**Which of the crystals that contain antimony has the wanted volume per atom?**

In this exercise, the volume per atom of 13 crystals that contain antimony is calculated one at a time with MACE-MPA-0 in MACE 0.3.16 until one comes within 0.800 Å³ of 14.663 Å³.

Below, the known mean atomic mass of each candidate is listed:

| candidate | mean atomic mass (u) |
|---|---|
| GaPb2SbO6 (P4/mmm) | 70.2 |
| Al8Sb3As3P2 (P3m1) | 54.2 |
| InPb2SbO6 (P4/mmm) | 74.7 |
| LaLuBiSb (R3m) | 161.2 |
| Al2GaSbN4 (Pm) | 37.7 |
| CaPbSb4O12 (P-31m) | 51.5 |
| Sc5NiSb3 (P6_3/mcm) | 72.1 |
| InB4Sb4P (I-4) | 67.6 |
| SrCuSb (P6_3/mmc) | 91.0 |
| Na2NbSbO6 (P4/mmm) | 35.7 |
| InAu9SnSb (P4mm) | 177.3 |
| In3Sb2As (Cmc2_1) | 110.5 |
| CoSbO4 (I-4m2) | 40.8 |

The choice is guided by earlier results for crystals that contain antimony, where a larger volume per atom is mostly found together with a higher mean atomic mass. As a first candidate, SrCuSb gives 26.342 Å³. Since the result is too high, we pick a crystal with a lower mean atomic mass, namely Na2NbSbO6 (35.7 u), and get 12.648 Å³. The last two results, joined by a straight line, point to a mean atomic mass of about 43.8 u. Of those left, CoSbO4 with 40.8 u is nearest. It yields 12.622 Å³. For CoSbO4, the value moved the wrong way. The mean atomic mass alone does not decide the outcome, so we keep going. With the value below the target, CaPbSb4O12 is chosen for its higher mean atomic mass of 51.5 u. It yields 14.562 Å³. This crystal matches the target of 14.663 Å³ within the tolerance, so it is the one we were looking for.